Goal: find which of 9 crystals that contain aluminium comes to a degree of spin polarisation near the Fermi level of 92.46 %, within 3.00 %. I ran r2SCAN+rVV10 in the unnamed plane-wave code, one candidate after another. For each candidate the mean atomic mass is already known and given here.

| candidate | structure | mean atomic mass (u) |
|---|---|---|
| AlCo2Mo | Heusler | 60.2 |
| MnAl | P4/mmm | 41.0 |
| TiAl2Co | I4/mmm | 40.2 |
| AlFe2Mo | Heusler | 58.7 |
| AlFeCo2 | Heusler | 50.2 |
| Al2CoAg | P4/mmm | 55.2 |
| Mn6AlNi | Pm-3 | 51.9 |
| Cr2AlN | P6_3/mmc | 36.2 |
| TiAl2Ir | I4/mmm | 73.5 |

In earlier results for crystals that contain aluminium, the degree of spin polarisation near the Fermi level is mostly higher when the mean atomic mass is higher. This trend guides the choice.

1. For Mn6AlNi, the first one I calculated, the degree of spin polarisation near the Fermi level is 41.08 %.
2. Below the target, so I went to a higher mean atomic mass. AlCo2Mo (60.2 u) gives 93.56 %.

This crystal fits the target within the tolerance, and I stopped the search after two runs.